The pressure that brings BP (wurtzite) to the wanted maximum zone-centre phonon frequency without LO shift

For BP (wurtzite), I look for the pressure at which the maximum zone-centre phonon frequency without LO shift comes to 835.35 cm⁻¹, within 3.00 cm⁻¹, using PET-MAD-S 1.6 in UPET 0.3.1. Keep in mind that the setup allows 0, 2.5, 5, 7.5 and 10 GPa and nothing else.

I start at 0 GPa and get 808.29 cm⁻¹. A value below the target came from the very first run, which used an extreme setting. Only the settings on the opposite side are left, and 2.5 GPa is tried next, giving 822.00 cm⁻¹. Going by a straight line through the last two points, the target lies at about 4.9 GPa. So I take 5 GPa, the nearest setting, which gives 835.04 cm⁻¹. That is within the tolerance, and the search stops here.